Matching a prescribed ionisation energy within a set of films with (11-20) faces that contain nitrogen

Aim: a crystal among 10 films with (11-20) faces that contain nitrogen with an ionisation energy of 4.935 eV, within 0.050 eV. Method: LDA in CP2K, one candidate at a time. For the structures, I used those obtained earlier by relaxation with PBEsol.

Known values of the band gap, from earlier calculations, for each candidate:

```
candidate,crystal structure,film,band gap (eV)
B2PN(11-20),P3m1,5.8 Å,0.802
AlN(11-20),wurtzite,9.3 Å,3.100
GaBSbN(11-20),R3m,3.5 Å,1.452
In2AsN(11-20),R3m,7.7 Å,0.321
GaInAsN(11-20),P3m1,7.5 Å,0.527
ScGaN2(11-20),R-3m,4.7 Å,0.169
AlGa4P2N3(11-20),R3m,6.8 Å,1.249
Ga3AlN4(11-20),P3m1,7.9 Å,1.904
GaAlN2(11-20),R-3m,8.8 Å,0.467
ZnGeN2(11-20),R3m,6.4 Å,0.723
```

Earlier results for films with (11-20) faces that contain nitrogen show that those with a larger band gap mostly have a higher ionisation energy. I use this to guide the choice of the next candidate.

Run 1: Ga3AlN4(11-20), with an ionisation energy of 6.079 eV. The value is above the target. I move to ScGaN2(11-20), whose band gap is smaller (0.169 eV), and obtain 4.174 eV. Drawing a straight line through the last two results gives a band gap of about 0.862 eV for the target. Of those left, B2PN(11-20) is closest, at 0.802 eV. The result is 5.497 eV. A straight line through the last two results puts the target at a band gap of about 0.533 eV. Among the remaining candidates, GaInAsN(11-20) comes nearest (0.527 eV). It gives 5.229 eV. Linear estimate from the last two results: the target at a band gap near 0.225 eV. The closest remaining candidate is In2AsN(11-20), with 0.321 eV, and it yields 4.956 eV. This is the crystal sought. The search is complete.